### Search over strain along [110] under uniaxial stress for a target uniaxial stress of KCdSb (P4/nmm)

This section records a search for the strain along [110] under uniaxial stress at which the uniaxial stress of KCdSb (P4/nmm) equals −0.723 GPa to within 0.060 GPa. All runs used AM05 in SIESTA. Calculations are possible at -1.5, -0.75, +0.75 and +1.5 % only, and at no other setting.

I started at −0.75 %, which gives −0.333 GPa.

So far the value is too high. Since more stretching needs more tensile stress, I moved to −1.5 %, which gives −0.682 GPa. I accepted this value, since it lies within the tolerance, and made no further runs.